## Finding the strain along [001] under uniaxial stress that gives BeBr2 (Ibam) a chosen volume per atom

The task is to find the strain along [001] under uniaxial stress at which the volume per atom of BeBr2 (Ibam) reaches 26.243 Å³, within 0.030 Å³. Calculations with PBE+D3(BJ) in Quantum ESPRESSO 7.5 answer it. The search is limited to -3.6, -2.4, -1.2 and 0 %. Runs cannot be made at any other setting.

First run: at −2.4 %, the value is 25.887 Å³.

So far the result is too low. Since stretching a crystal usually gives it more volume, the search moves to 0 %. That run gives 26.236 Å³. The result meets the target of 26.243 Å³ within the tolerance. The search stops after two runs.